Finding a wanted shear modulus among crystals of three elements

Target: a shear modulus of 34.4 GPa, within 2.0 GPa, among 13 crystals of three elements. Candidates are computed in turn with PBE+D3(BJ) in CP2K 2026.2.

Each candidate's mean nearest-neighbour distance, taken from earlier calculations:

```
candidate                  mean nearest-neighbour distance (Å)
Cd2SeS (R3m)                                             2.572
Sn4AsP3 (Pm-3m)                                          2.805
BPO4 (I-4)                                               1.486
Ge2N2O (Imm2)                                            1.810
SrSnO3 (cubic perovskite)                                2.227
Ga3AsP2 (Imm2)                                           2.377
Cd2PCl (R3m)                                             2.547
Sn4As3P (Pm-3m)                                          2.856
Rb4PBr (P-6m2)                                           3.405
Ba3PbO (Pm-3m)                                           2.994
TlSbO2 (P4mm)                                            2.237
MgCuSn (half-Heusler)                                    2.687
GaInSe2 (R3m)                                            2.578
```

For crystals of three elements, earlier results suggest that the shear modulus is mostly lower where the mean nearest-neighbour distance is larger, so the choice follows the mean nearest-neighbour distance. First candidate: Sn4AsP3, with a shear modulus of 42.8 GPa. To come down, the next choice is Sn4As3P, whose mean nearest-neighbour distance of 2.856 Å is larger. It gives 40.1 GPa. This is too high. The next candidate should have a larger mean nearest-neighbour distance. Ba3PbO, at 2.994 Å, gives 27.1 GPa. Search closed without a match. The results so far and the search rule place the wanted crystal at a mean nearest-neighbour distance between 2.856 Å and 2.994 Å, but none of the untried candidates falls in that range. The closest result was that of Sn4As3P, at 40.1 GPa.